Among 11 crystals of three elements, one with a phonon-limited resistivity at 300 K of 31.9 μΩ cm, within 0.7 μΩ cm, is sought. Each candidate gets a separate PBEsol calculation in the unnamed plane-wave code.

Earlier calculations give the Drude plasma energy of each candidate:

| candidate | structure | Drude plasma energy (eV) |
|---|---|---|
| Al3NiPt | P3m1 | 5.3 |
| AlRh2Mo | P4/mmm | 5.2 |
| In3CoNi2 | Cmmm | 4.5 |
| LaAu2Ge2 | I4/mmm | 4.9 |
| InNi3N | Pm-3m | 2.9 |
| NbMoSi4 | C2/m | 3.9 |
| LuRh3B | Pm-3m | 3.8 |
| AlCuRh | half-Heusler | 5.4 |
| TaNbMo2 | Cmm2 | 7.4 |
| AgPtW2 | Pmm2 | 4.5 |
| ZrHfC | R3m | 4.0 |

Among crystals of three elements, earlier results link a higher Drude plasma energy to a lower phonon-limited resistivity at 300 K in most cases. The search uses this.

For AlCuRh, the first candidate, the phonon-limited resistivity at 300 K comes out as 21.1 μΩ cm.

A lower Drude plasma energy should raise the result, so NbMoSi4 (3.9 eV) follows and gives 16.7 μΩ cm.

Contrary to the rule, the result for NbMoSi4 is further from the target. Other factors besides the Drude plasma energy play a part, and the search proceeds. Since the result lies below the target, InNi3N comes next, with a lower Drude plasma energy of 2.9 eV. Its value is 32.1 μΩ cm.

InNi3N meets the target with 32.1 μΩ cm, after three runs.